At which strain along [001] under uniaxial stress does the density of BaGe (Cmcm) reach 5.435 g/cm³, within 0.006 g/cm³? Calculations with PBEsol in GPAW answer this. We are restricted to the settings -2, -1, 0, +1 and +2 %, since these are the only ones for which calculations can be run.

The first run, at -1 %, gives 5.497 g/cm³. It helps here to recall that stretching a crystal usually lowers its density. The value obtained so far is too high, so the next run uses 0 %, on the side this indicates, and yields 5.464 g/cm³. By a linear estimate from the two latest runs the target lies at about +0.9 %, so the next run is made at +1 %, the nearest setting available. It gives 5.432 g/cm³. The result meets the target of 5.435 g/cm³ within the tolerance, which ends the search after three runs.